The aim was to find the biaxial strain in the (001) plane at which the density of Cu3Pd (Cu3Au type) reached 10.19 g/cm³, within 0.01 g/cm³. Calculations with MEAM in LAMMPS 22 Jul 2025 were used to answer this. The set of settings at which runs could be made was restricted to -0.8, 0, +0.8 and +1.6 %.

The first run, at 0 %, gave 10.24 g/cm³. The current value was too high, and stretching a crystal usually lowers its density. Accordingly, +0.8 % was chosen as the next setting. Its run gave 10.19 g/cm³. This value was accepted as within the tolerance, which ended the search.